### Finding the strain along [100] under uniaxial stress that gives Sn2OF2 (P4_2/nmc) the wanted mean nearest-neighbour distance

The question is at which strain along [100] under uniaxial stress the mean nearest-neighbour distance of Sn2OF2 (P4_2/nmc) reaches 2.2139 Å, within 0.0020 Å. We answer it with PET-MAD-S 1.6 calculations in UPET. The set of possible runs is limited to 0, +1, +2 and +3 %.

So first we try 0 %. That gives 2.2334 Å. So the opening run was at the edge of the range, and it gave too high a value. There is no room to go further out, which means every remaining candidate is on one side. We take +1 % next and get 2.2191 Å. The last step helped but didn't get us there, so we push on to +2 %, which gives 2.2071 Å. Here we run out of settings. The target, 2.2139 Å, falls between the results for +1 % and +2 %, which sit next to each other in the list, yet both miss the tolerance. The nearest is +1 % with 2.2191 Å, and a linear estimate between them puts the target at roughly +1.4 %.

Here are all the runs described above, in the order they were made.

```json
[
  {"strain (%)": 0, "mean nearest-neighbour distance (Å)": 2.2334},
  {"strain (%)": 1, "mean nearest-neighbour distance (Å)": 2.2191},
  {"strain (%)": 2, "mean nearest-neighbour distance (Å)": 2.2071}
]
```